The biaxial strain in the (0001) plane is sought at which Li3Sb (P6_3/mmc) has a density of 2.96 g/cm³ within 0.01 g/cm³. Each run is an optB88-vdW calculation in SIESTA. Runs can be performed at 0, +1.2, +2.4 and +3.6 % and at no other setting.

Starting at +1.2 % gives 2.89 g/cm³. The value so far is too low. Since stretching a crystal usually lowers its density, the next setting is 0 %, which gives 2.96 g/cm³. The target 2.96 g/cm³ is met within the tolerance, which ends the search after two runs.